### A target band gap among crystals of three elements

To find which of 8 crystals of three elements has a band gap of 3.14 eV within 0.10 eV, we run LDA calculations in GPAW with local orbitals, one candidate at a time. The geometries were taken from an earlier relaxation carried out with PBEsol. Each candidate's mean atomic mass is known in advance, as the following table shows.

| candidate | structure | mean atomic mass (u) |
|---|---|---|
| BPO4 | I-4 | 17.6 |
| HfSi5N8 | R-3m | 30.8 |
| YSc2N3 | P-3m1 | 36.8 |
| Ga2Si2O7 | C2/m | 28.0 |
| In2CuSn | Pm | 103.0 |
| Si3SnO8 | C2/m | 27.6 |
| ScIn3O6 | R3 | 48.5 |
| CuSnBi2 | Pm | 150.1 |

Looking at earlier results for crystals of three elements, a higher mean atomic mass usually comes with a smaller band gap. The search makes use of this. We begin with In2CuSn, whose band gap comes out as 0.00 eV. With the result below the target, we try YSc2N3, whose mean atomic mass of 36.8 u is lower. Its result is 0.00 eV. The value falls short, so we move to Si3SnO8, with a lower mean atomic mass of 27.6 u, and obtain 3.09 eV. So this crystal is the one sought, found in three runs.